Goal: find the pressure at which the lattice parameter c of Ga2InBN4 (Cm) reaches 5.3471 Å, within 0.0080 Å. Calculations with PBE+D3(BJ) in VASP. The available settings are 0, 5, 10 and 20 GPa, and no others can be run.

First run at 20 GPa gives 5.2755 Å.

Current result: too low. Because pressure usually shortens the lattice parameters, 5 GPa is the setting to try next. The run gives 5.3908 Å.

A straight line through the last two runs reaches the target near 10.7 GPa. Nearest available setting 10 GPa gives 5.3491 Å.

The target is met within tolerance after three runs. No further runs.

For reference, the full sequence of runs is collected in the following table.

| pressure (GPa) | c (Å) |
|---|---|
| 20 | 5.2755 |
| 5 | 5.3908 |
| 10 | 5.3491 |